**On the strain along [0001] under uniaxial stress required for a given density of Zn2GeSnO6 (R3)**

For Zn2GeSnO6 (R3), the strain along [0001] under uniaxial stress is sought at which the density equals 6.70 g/cm³ within a tolerance of 0.01 g/cm³. The calculations are done with PBEsol in VASP. A run may be performed at each of the settings -1.5, 0, +1.5 and +3 %, but at no other setting.

The initial calculation at +3 % yields 6.55 g/cm³. The result so far is too low, and since stretching a crystal usually lowers its density, the setting +1.5 % is the appropriate next step. It gives 6.60 g/cm³. Drawing a straight line through the last two points puts the target near -1.5 %. The next run is therefore made at -1.5 %, the nearest available setting, and gives 6.70 g/cm³. The target is thus met within the tolerance, and the search concludes after three runs.